The question here is at which pressure the density of CaCd2P2 (P-3m1) reaches 5.4 g/cm³, within 0.1 g/cm³, and we answer it with PBEsol calculations in VASP. Because runs can only be done at 0, 1.5, 3 and 6 GPa, the question has to be settled at one of these settings.

A first run at 0 GPa comes out at 5.0 g/cm³. Our current value is too low. Physics points the way here: pressure raises the density. Following that, we moved to 1.5 GPa and obtained 5.1 g/cm³.

Fitting a straight line through the two most recent results gives about 6.0 GPa, and the nearest setting, 6 GPa, yields 5.4 g/cm³. The result is within the tolerance, which completes the search after three runs.